## BeSe (zinc blende): setting the Poisson's ratio by pressure

We want to know at what pressure the Poisson's ratio of BeSe (zinc blende) comes to 0.2970, give or take 0.0040. To find out, we run PET-OMAD-S in UPET 0.3.1. Runs can only be done at the following settings: 0, 4, 8 and 12 GPa.

Our starting point is 0 GPa, with a result of 0.2240.

The first run, at the outermost setting, gave a value that is too low. With that, the search can only move in one direction. Next comes 8 GPa, with a result of 0.2761.

A linear estimate from the last two runs points to about 11.2 GPa. We take 12 GPa, the closest available setting, and get 0.2946.

That is close enough to 0.2970, and the search ends after three runs.